This part asks at which biaxial strain in the (001) plane the Fermi velocity of Nb (bcc) comes to 5.64 ×10⁵ m/s, with a tolerance of 0.02 ×10⁵ m/s. To answer this, calculations were run with r2SCAN in the unnamed plane-wave code. No settings other than 0, +0.8, +1.6 and +2.4 % can be used in the calculations.

The first run, at 0 %, gives 5.86 ×10⁵ m/s. Since the first result was too high and it came from the setting at the very end of the range, the search had to move in the only direction left. This led to +1.6 %, which gave 5.64 ×10⁵ m/s. Since this lies within the tolerance, no further runs are needed.